## Finding the strain along [100] under uniaxial stress that gives HfNb5N6 (C2/m) a chosen density

Using VASP with r2SCAN, runs at several values of the strain along [100] under uniaxial stress are made until the density of HfNb5N6 (C2/m) is within 0.005 g/cm³ of 9.328 g/cm³. Runs are available only at the following settings: -3.6, -2.4, -1.2 and 0 %.

The search starts at 0 %, which gives 9.228 g/cm³. The value so far is too low. Since stretching a crystal usually lowers its density, the next setting to try is -2.4 %, and it gives 9.289 g/cm³. From a straight line through the two latest results, the target should be reached at roughly -3.9 %. At -3.6 %, the nearest setting available, the result is 9.329 g/cm³. That falls within the tolerance, which completes the search in three runs.

Each run described above appears in the table below, in the order in which it was carried out.

| strain (%) | density (g/cm³) |
|---|---|
| 0 | 9.228 |
| -2.4 | 9.289 |
| -3.6 | 9.329 |